Adjustment of biaxial strain in the (111) plane to set the strain normal to the plane of PbF2 (fluorite)

Sought: the biaxial strain in the (111) plane that gives PbF2 (fluorite) a strain normal to the plane of 1.847 % ± 0.400 %. Method: LDA. Program: CP2K. Calculations are available only at -3, -1.5, +1.5 and +3 %.

The first run, at +1.5 %, gives -1.766 %.

The result is too low. The next setting, -1.5 %, was taken on the side indicated by the fact that a crystal that is stretched in a plane usually gets thinner across it. It gave 1.807 %.

This satisfies the tolerance for the target value 1.847 %, and the search ends after two runs.